The in-plane stress of ZnCd2Te2Se (P3m1) as a function of biaxial strain in the (10-10) plane: search for the target value

Sought is the biaxial strain in the (10-10) plane at which ZnCd2Te2Se (P3m1) has an in-plane stress of -0.553 GPa, within 0.100 GPa. Calculations with PBEsol in VASP are used. Runs are restricted to -1.6, -0.8, +0.8 and +1.6 %, and no other settings can be used.

Starting at +0.8 %, the result is 0.565 GPa. It is known that more stretching needs more tensile stress. With the current value too high, -1.6 % was therefore chosen next, and -1.175 GPa was obtained.

The linear estimate based on the last two runs is -0.74 %. Taking the nearest available setting, -0.8 %, yields -0.583 GPa. The result at -0.8 %, -0.583 GPa, meets the target of -0.553 GPa. Three runs were needed in total.